# Finding the biaxial strain in the (110) plane that gives GeSe2 (I-42d) a chosen volume per atom

The aim here is a volume per atom of 27.928 Å³ for GeSe2 (I-42d), to within 0.020 Å³, by adjusting the biaxial strain in the (110) plane. Each trial is a calculation with r2SCAN in the unnamed code. The calculations can only be carried out at a fixed set of settings, namely -1.5, -1, -0.5 and 0 %.

The search opens at 0 %, with a result of 28.197 Å³. It is known that stretching a crystal usually gives it more volume. Because the result obtained so far is too high, the next run uses -1 %, and it yields 27.924 Å³. This result is within the tolerance, which brings the search to an end.